## Search over strain along [001] under uniaxial stress for a target mean nearest-neighbour distance in Zr3As4 (I-43d)

For Zr3As4 (I-43d), the goal is a mean nearest-neighbour distance of 2.7879 Å within 0.0020 Å, and the strain along [001] under uniaxial stress that gives it is sought through r2SCAN calculations in VASP. Runs are possible at -2.4, -1.6, -0.8 and 0 % only, so the answer has to be one of these settings.

With the setting at -0.8 %, the first result is 2.7748 Å. With the value too low, the choice of the next setting follows from the fact that stretching a crystal usually moves its atoms apart. It is 0 %, with a result of 2.7881 Å. This is within the tolerance, and the search ends after two runs.